# Finding the pressure that gives MgZrTiO5 (Cmc2_1) the mean nearest-neighbour distance we want

Suppose we want the mean nearest-neighbour distance of MgZrTiO5 (Cmc2_1) to be 1.939 Å, give or take 0.001 Å. What pressure is needed? Calculations with PET-OMat-S+D3(BJ), using UPET, will tell us. You cannot pick any setting you like, though. A run can be carried out at 0, 2, 4 and 8 GPa only.

Starting at 0 GPa, we obtain 1.952 Å. So far the value is too high. Since pressure usually brings the atoms closer together, the next setting to try is 2 GPa, which gives 1.945 Å. The last two runs define a straight line, which crosses the target near 3.7 GPa. The closest setting on offer is 4 GPa. It gives 1.939 Å. At 4 GPa the result is 1.939 Å, which meets the target of 1.939 Å. It took three runs.